CoCuAgSn (Pmmm): finding the shear strain between [010] and [100] that gives the wanted maximum zone-centre phonon frequency without LO shift

At what shear strain between [010] and [100] does the maximum zone-centre phonon frequency without LO shift of CoCuAgSn (Pmmm) come to 209.85 cm⁻¹ within 0.80 cm⁻¹? I determined this with r2SCAN calculations in the unnamed plane-wave code. The available runs cover 0, +1.5, +3 and +4.5 % and nothing in between.

Starting at +1.5 %, I obtain 212.29 cm⁻¹. The value is too high. With a single run I cannot tell the direction, so I make a second run at 0 %, which gives 210.23 cm⁻¹. This lies close enough to the target of 209.85 cm⁻¹, and I stopped after two runs.